Using PBE+D3(BJ) in GPAW, we search for the biaxial strain in the (0001) plane at which WTeSe (P6_3mc) has a mean nearest-neighbour distance of 2.5921 Å, to within 0.0009 Å. Calculations are available only at -1.5, -0.75, 0, +0.75 and +1.5 %.

The first run, at 0 %, gives 2.6006 Å. The value so far is too high. Since stretching a crystal usually moves its atoms apart, the next run used −1.5 %, which gave 2.5920 Å. The run at −1.5 % gives 2.5920 Å, which meets the target of 2.5921 Å. The search took two runs.